Finding the strain along [0001] under uniaxial stress that gives Si2Ge3Sn (P3m1) the wanted transverse strain

Question: which strain along [0001] under uniaxial stress brings the transverse strain of Si2Ge3Sn (P3m1) to 0.21 %, within 0.02 %? We use LDA calculations in GPAW to find out. Only the settings -1, -0.5, +0.5 and +1 % can be used for the runs.

Run 1 is at +1 %. We get -0.18 %. The value so far is too low. Since a crystal that is stretched in one direction usually shrinks across it, we move to +0.5 %. It gives -0.09 %. A straight line through the last two runs reaches the target at about -1.17 %. The nearest available setting is -1 %. It gives 0.20 %. This lies within the tolerance. The search took three runs.